We want the width of the top valence band of MgH2 (Pbcn) to be 3.19 eV, within 0.04 eV. The question is which pressure gives this. Calculations with PBEsol in the unnamed code answer it. The runs can be done at -2, -1, 0, 0.3, 0.7, 1.5, 3, 5, 7.5 and 10 GPa. No other settings are possible.

The first run is at 7.5 GPa. It gives 2.93 eV. Too low. With one point we cannot tell which way to move. So we try 0.7 GPa. The result is 2.53 eV. A linear estimate from the last two runs gives about 11.92 GPa. The nearest available setting is 10 GPa. There we get 3.21 eV. This meets the target of 3.19 eV within the tolerance. The search took three runs.

The table below lists all runs described above, in the order in which they were made.

```
pressure (GPa)  top valence band width (eV)
7.5                                    2.93
0.7                                    2.53
10                                     3.21
```